Finding a crystal with a chosen elastic constant C33 among crystals that contain niobium

The task is to find, among 12 crystals that contain niobium, a crystal with an elastic constant C33 of 303 GPa to within 10 GPa. Each candidate is calculated in turn with PET-OMat-S in UPET. The volume per atom of each candidate is known from earlier calculations and is listed in the following table.

\begin{tabular}{lrr}
\hline
candidate & structure & volume per atom (Å³) \\
\hline
HfNbCN & I4\_1md & 11.68 \\
Nb7Fe6 & R-3m & 14.80 \\
TiNbCr2N2 & P4mm & 10.94 \\
ZrHf3Nb2N6 & P3m1 & 11.54 \\
NbAl2Ru3 & P-3m1 & 14.44 \\
TiNbN2 & P3m1 & 12.83 \\
Nb2VSi5Ge & I4mm & 14.54 \\
NbMo2 & P4/mmm & 16.54 \\
Nb5CN4 & R-3m & 11.17 \\
HfNb2C & P6\_3/mmc & 16.35 \\
TiTaNb2C2 & P3m1 & 13.94 \\
Ca2NbAlS6 & R3 & 23.81 \\
\hline
\end{tabular}

Earlier results for crystals that contain niobium show that those with a larger volume per atom mostly have a lower elastic constant C33, and this guided the choice of candidates.

1. Starting with Nb7Fe6, the calculated elastic constant C33 is 192 GPa.
2. With the result too low, the search moves to Nb5CN4, whose volume per atom of 11.17 Å³ is smaller, and obtains 370 GPa.
3. The straight line through the last two points reaches the target at a volume per atom near 12.54 Å³, and TiNbN2, whose volume per atom of 12.83 Å³ is closest among those left, yields 330 GPa.
4. From the last two results, a linear estimate suggests a volume per atom of about 13.95 Å³. Among the remaining crystals, TiTaNb2C2 (13.94 Å³) lies nearest and gives 371 GPa.
5. The result for TiTaNb2C2 moved away from the target, against the rule of thumb, so the volume per atom is not all that counts. The search continues. Since the result lies above the target, we turn to a crystal with a larger volume per atom, namely Nb2VSi5Ge (14.54 Å³), which yields 306 GPa.

This crystal therefore meets the target of 303 GPa, which completes the search after five runs.